Searching crystals that contain tellurium for a target minimum direct gap

Goal: among 13 crystals that contain tellurium, one with a minimum direct gap of 1.206 eV, within 0.090 eV. Candidates run one by one with r2SCAN in the unnamed plane-wave code.

Each candidate already has a calculated formation energy, listed below.

| candidate | structure | formation energy (eV/atom) |
|---|---|---|
| Mg5CdTe6 | P31m | -0.98 |
| HgZnTe2 | P3m1 | -0.35 |
| GaCuTeSe | I2_12_12_1 | -0.44 |
| Zn4Cd2Te3S3 | Cm | -0.68 |
| CdPb3Te2Se2 | R3m | -0.56 |
| Zn6Te3Se2S | P3m1 | -0.68 |
| PtPb3Te2Se2 | Pm | -0.42 |
| Mg2Zn3Te3Se2 | R3m | -0.87 |
| CdCu2SiTe4 | I-42m | -0.23 |
| MgHg3Te4 | P-43m | -0.40 |
| Na2Cu2TeO6 | C2/m | -1.28 |
| Cd5TeSe2S2 | I-4m2 | -0.73 |
| BaLiLaTeO6 | F-43m | -2.49 |

For crystals that contain tellurium, earlier results link a higher formation energy mostly to a smaller minimum direct gap, which guides the next choice. The first candidate, Cd5TeSe2S2, gives 0.931 eV. The result is too low, so Mg2Zn3Te3Se2 follows, its formation energy lower at -0.87 eV/atom. Result 1.202 eV. This crystal lies within tolerance of the target, and the search is complete.